Which of 11 silicon vacancies has a defect formation energy of 11.70 eV, within 0.40 eV? The defect formation energy is calculated for one candidate at a time. The calculations use PBE in VASP.

The table below shows the outward shift of the neighbours for each candidate. These values come from earlier calculations.

```
candidate,crystal structure,defect,mean outward shift of neighbours (Å)
Li2CdSiGe2,R3m,"Si vacancy, cell of 23 atoms",-0.51
Si4Ge3Sn,Pm,"Si vacancy (site 3 of 4), +0.75% biaxial strain in the (100) plane, cell of 31 atoms",-0.52
LuTaSi2O8,I-4,"Si vacancy (site 1 of 2), cell of 23 atoms",0.15
Si3Ge2SnN8,Pm,"Si vacancy (site 1 of 3), cell of 27 atoms",-0.37
Si5Ge,Cmc2_1,"Si vacancy (site 5 of 5), cell of 35 atoms",-0.09
Si2GeN4,P2_1/m,"Si vacancy (site 2 of 2), cell of 27 atoms",0.11
MgZnSi2N4,Pc,"Si vacancy (site 2 of 2), cell of 31 atoms",0.24
HfSiO4,Cmmm,"Si vacancy, cell of 23 atoms",0.34
TaSiC2,P3m1,"Si vacancy (site 1 of 2), cell of 31 atoms",0.22
Si2N2O,Cmc2_1,"Si vacancy, cell of 29 atoms",0.13
Ge2SiN4,I-42d,"Si vacancy, cell of 27 atoms",0.08
```

Among silicon vacancies, a larger outward shift of the neighbours mostly goes with a higher defect formation energy. Earlier results show this. We use it to pick the next candidate.

1. The Si vacancy in Li2CdSiGe2 is calculated first. The result is 0.27 eV.
2. This lies below the target. A larger outward shift of the neighbours should help. The Si vacancy in MgZnSi2N4 is taken next, with an outward shift of the neighbours of 0.24 Å. The result is 11.29 eV.
3. The value falls short. So the search moves to a larger outward shift of the neighbours. Next is the Si vacancy in HfSiO4, with 0.34 Å. It yields 11.64 eV.

The value lies within the tolerance. The crystal we wanted has been found.